The question is at which biaxial strain in the (001) plane the density of NiAuSn8 (C222) comes to 8.739 g/cm³, within 0.020 g/cm³. The runs use LDA in VASP. The available settings are -2, -1, 0, +1 and +2 %. No other setting can be run.

At −1 %, the first run gives 8.859 g/cm³. The value is too high. We know that stretching a crystal usually lowers its density. So we move to +1 %. The result is 8.616 g/cm³. A linear estimate from the last two runs gives about 0.0 %. The run is made at 0 %, the nearest setting. Result: 8.732 g/cm³. This is within the tolerance. The search ends.

The table gives every run in sequence.

```
strain (%)  density (g/cm³)
−1                    8.859
1                     8.616
0                     8.732
```